Which of 11 crystals that contain copper comes to a density of 5.91 g/cm³, give or take 0.30 g/cm³? To find out, BEEF-vdW calculations in VASP 6.6.1 are run for one candidate at a time.

The mean atomic mass of every candidate is already known and is listed below.

| candidate | structure | mean atomic mass (u) |
|---|---|---|
| Cu2Ir | CdI2 type | 106.44 |
| Al4NiCu | C2/m | 38.36 |
| AlCu3 | Cu3Au type | 54.41 |
| InCuSe2 | P-4m2 | 84.08 |
| VCu2 | Immm | 59.34 |
| Ti3Co2Cu | P4/mmm | 54.17 |
| Nb3Co2Cu | P4/mmm | 76.69 |
| Al2Cu | antifluorite | 39.17 |
| YCuO2 | P6_3/mmc | 46.11 |
| CuPtMo6 | Pm-3 | 104.29 |
| Y2CuAgO4 | P-3m1 | 51.65 |

For crystals that contain copper, earlier calculations indicate that where the mean atomic mass is higher, the density is mostly higher as well. This trend steers the search.

The first candidate is VCu2, with a calculated density of 7.85 g/cm³.

As the result is too high, the search moves to a lower mean atomic mass and takes Al2Cu (39.17 u), which comes out at 4.00 g/cm³.

The last two results, taken on a straight line, point to a mean atomic mass of about 49.18 u, so Y2CuAgO4 is chosen, whose mean atomic mass of 51.65 u is closest among those left. It gives 5.20 g/cm³.

A linear estimate through the previous two points places the target at a mean atomic mass near 59.03 u. Of the untried candidates, AlCu3 with 54.41 u lies closest and comes out at 7.08 g/cm³.

The value is too high, which points to a lower mean atomic mass. The next choice, Ti3Co2Cu at 54.17 u, yields 6.59 g/cm³.

After five runs, the closest result remains that of Ti3Co2Cu, at 6.59 g/cm³. The search rule and the values obtained so far indicate that the wanted crystal has a mean atomic mass between 51.65 u and 54.17 u, and as no untried candidate lies in that range, the search ends without a match.